**Setting the transverse strain of Al3NiPt (P3m1) through the strain along [1-100] under uniaxial stress**

Goal: the strain along [1-100] under uniaxial stress at which Al3NiPt (P3m1) has a transverse strain of −0.420 %, within 0.040 %. Calculations with MACE-MPA-0 in MACE. Choice of setting is restricted to -1.6, -0.8, +0.8 and +1.6 %.

First run at +0.8 %: −0.216 %. A crystal that is stretched in one direction usually shrinks across it. With the value too high, this points to +1.6 %, which gives −0.429 %.

The target of −0.420 % is met within tolerance, so the search stops here. For exactly −0.420 %, interpolation between runs gives about +1.566 %.